The question for this entry: which of 13 crystals that contain gallium has a minimum optical phonon frequency of 146 cm⁻¹, within 5 cm⁻¹? We calculate the minimum optical phonon frequency with PET-OMat-S+D3(BJ) in UPET 0.3.1, one candidate at a time.

From earlier calculations we already know the bulk modulus of every candidate. Here they are:

<table>
<tr><th>candidate</th><th>bulk modulus (GPa)</th></tr>
<tr><td>Ga2B3PN4 (Imm2)</td><td>222.9</td></tr>
<tr><td>GaInSe2 (P-6m2)</td><td>29.6</td></tr>
<tr><td>YScGa2N4 (I-4)</td><td>141.5</td></tr>
<tr><td>Ga4Sb2AsP (I-42m)</td><td>59.6</td></tr>
<tr><td>Ga4SbAsP2 (Pm)</td><td>65.9</td></tr>
<tr><td>YAlGa2N4 (Pm)</td><td>152.2</td></tr>
<tr><td>ScAlGa2N4 (Pm)</td><td>169.5</td></tr>
<tr><td>AlGa2As2P (Imm2)</td><td>73.4</td></tr>
<tr><td>AlGa3In2N6 (P31m)</td><td>158.9</td></tr>
<tr><td>Ga5InP6 (Cm)</td><td>77.9</td></tr>
<tr><td>Al3Ga5Te8 (P3m1)</td><td>20.3</td></tr>
<tr><td>AlGa5As2P4 (Cm)</td><td>77.1</td></tr>
<tr><td>GaIn4Sb3As2 (Cm)</td><td>47.3</td></tr>
</table>

Earlier results tell us that for crystals that contain gallium, the minimum optical phonon frequency is mostly higher when the bulk modulus is higher. That guides the choice here. Our first calculation is for GaIn4Sb3As2: 34 cm⁻¹. That is too low, so next we take a crystal with a higher bulk modulus: ScAlGa2N4, whose bulk modulus is 169.5 GPa. It gives 140 cm⁻¹. Too low. The next candidate is Ga2B3PN4, with a higher bulk modulus of 222.9 GPa, and it gives 148 cm⁻¹. This is close enough to the target of 146 cm⁻¹, and the search ends with this crystal after three runs.